# Searching films that contain tantalum for a target surface energy

Which of 11 films that contain tantalum has a surface energy of 2.2 J/m², within 0.1 J/m²? Surface energy is calculated one candidate at a time with SevenNet-0 in SevenNet 0.13.0.

Mean nearest-neighbour distance for each candidate, from earlier calculations:

| candidate | crystal structure | film | mean nearest-neighbour distance (Å) |
|---|---|---|---|
| TaNb(010) | Cmme | 4.7 Å | 2.707 |
| Ta2AsP(010) | Imm2 | 6.8 Å | 2.551 |
| TaMo(100) | Cmmm | 6.4 Å | 2.679 |
| Ta2NbN3(10-10) | P-62m | 4.5 Å | 2.031 |
| Zr2Ta3(0001) | R-3m | 4.9 Å | 2.693 |
| TaW6(001) | C2/m | 21.1 Å | 2.694 |
| LaTaO4(001) | P2_1/c | 3.8 Å | 1.975 |
| Ta2WSi6(001) | C222 | 19.6 Å | 2.556 |
| TaV(100) | P2_1/m | 11.0 Å | 2.601 |
| ZrTaC2(10-10) | R-3m | 3.7 Å | 2.164 |
| TaAlO4(010) | Pbcn | 5.6 Å | 1.812 |

The choice is guided by earlier results for films that contain tantalum: where the mean nearest-neighbour distance is larger, the surface energy is mostly higher.

1. First candidate: Ta2WSi6(001), surface energy 1.6 J/m².
2. That is too low, so the next candidate has a larger mean nearest-neighbour distance: TaNb(010), with 2.707 Å. It gives 2.2 J/m².

This crystal meets the target of 2.2 J/m² within tolerance. Search ends.